**Band gap of SiPbP2 (P3m1) versus biaxial strain in the (0001) plane: search for a target value**

We search for the biaxial strain in the (0001) plane that brings the band gap of SiPbP2 (P3m1) to 0.151 eV, within 0.010 eV, using PBE+D3 calculations in CP2K 2026.2. Calculations are available only at -0.8, 0, +0.8 and +1.6 %.

We start at +0.8 % and obtain 0.302 eV. This is too high, and one run does not show which way to go. A second run at +1.6 % gives 0.369 eV. A linear estimate from the last two runs gives about -1.00 %. The closest setting available is -0.8 %, which yields 0.148 eV. This satisfies the target within tolerance, and the search ends.